### Search among crystals of space group R-3 for a specified Debye temperature

We sought, among 13 crystals of space group R-3, a crystal with a Debye temperature of 495.00 K, within 10.00 K. The Debye temperature was calculated for one candidate at a time with PET-OMat-S in UPET.

For reference, the values of mean nearest-neighbour distance obtained in earlier calculations are summarised below for all candidates.

| candidate | mean nearest-neighbour distance (Å) |
|---|---|
| Y3Pt4 | 2.86 |
| La2AlRuO6 | 2.03 |
| MgCdC2S6 | 1.91 |
| MgSnO3 | 2.06 |
| Cu2WSnO6 | 1.99 |
| Cu5AgSn6 | 2.64 |
| Li2TaNbO6 | 2.00 |
| MgTiSe3 | 2.55 |
| Cr2Te3 | 2.73 |
| Mg3FeS8 | 2.24 |
| Ag2WSnO6 | 2.06 |
| TaAl10Cu | 2.75 |
| CaMnO3 | 2.01 |

The choice of the next candidate draws on earlier results for crystals of space group R-3, in which a larger mean nearest-neighbour distance was mostly accompanied by a lower Debye temperature.

Starting with CaMnO3, the calculated Debye temperature is 569.03 K.

The value lies above the target. The next candidate, Mg3FeS8, has a larger mean nearest-neighbour distance of 2.24 Å and yields 493.90 K.

The search thus ends with this crystal, whose value agrees with the target of 495.00 K within the tolerance.